Which of 9 crystals of space group R-3m gives a minimum direct gap of 1.5 eV? We accept results within 0.1 eV. Calculations use r2SCAN+D3(BJ) in GPAW 26.7.0, one candidate at a time. We did not relax the structures again here. They had already been relaxed with PBEsol. Known values of mean atomic mass for the candidates:

| candidate | mean atomic mass (u) |
|---|---|
| CuBiS2 | 84.16 |
| NaP3 | 28.98 |
| NaCu3O2 | 40.94 |
| NaN3 | 16.25 |
| MgZnO2 | 30.42 |
| Cu3AgO2 | 55.08 |
| Na2Li2TeO | 33.91 |
| AlCuO2 | 30.63 |
| Na2Li2SeO | 25.81 |

For crystals of space group R-3m, earlier results link mean atomic mass and minimum direct gap. As the mean atomic mass rises, the minimum direct gap usually falls. The choice follows that link.

The first candidate is MgZnO2. Its minimum direct gap comes out as 3.7 eV. Too high. We move to a higher mean atomic mass and try Cu3AgO2 (55.08 u). The result is 1.0 eV. Since the value is too low, we look for a lower mean atomic mass. NaCu3O2 has 40.94 u. It gives 1.5 eV. This is the crystal the search was after. It took three runs to find it.